For In2SbP (R3m), the question is which biaxial strain in the (0001) plane gives an in-plane stress of 1.706 GPa within 0.200 GPa. Each run is a PET-OMat-S calculation in UPET 0.3.1. The entries for this crystal cover -2, -1, +1 and +2 % and no other settings.

First run: -2 %, giving -1.820 GPa. So far the value is too low. It is known that more stretching needs more tensile stress. Accordingly +1 % is tried next and yields 0.820 GPa.

The last two results, joined by a straight line, point to about +2.0 %. At +2 %, the nearest setting, the result is 1.718 GPa. The result meets the target of 1.706 GPa within the tolerance. The search is complete.